The pressure at which HfSi2GeO8 (Imm2) has a band gap of 3.20 eV (tolerance 0.03 eV) is determined from a series of PBEsol calculations with GPAW. Calculations are available only at 0, 5, 10 and 20 GPa.

At 0 GPa, the calculation yields 2.66 eV.

Run 1 was placed at a boundary setting and returned a value below the target. All remaining candidates lie on one side of it. The next run, at 5 GPa, returned 2.82 eV.

A straight line through the last two runs reaches the target at about 16.9 GPa. The nearest available setting is 20 GPa, which gives 3.19 eV.

The deviation from the target 3.20 eV is within the tolerance, so the search stops here.